Finding the biaxial strain in the (001) plane that gives BaTiO3 (Amm2) a target minimum direct gap

Using G0W0@PBE in VASP, we looked for the biaxial strain in the (001) plane at which the minimum direct gap of BaTiO3 (Amm2) equals 3.79 eV to within 0.01 eV. The geometries were taken from an earlier relaxation with PBEsol. The calculations can only be carried out at -2.4, -1.6, -0.8 and 0 %, so the answer has to come from among these settings.

The search begins at -0.8 %, where the value is 3.86 eV.

That is above the target. To see which way the value moves, we also ran at -1.6 % and obtained 3.79 eV.

This meets the tolerance, and the search is finished.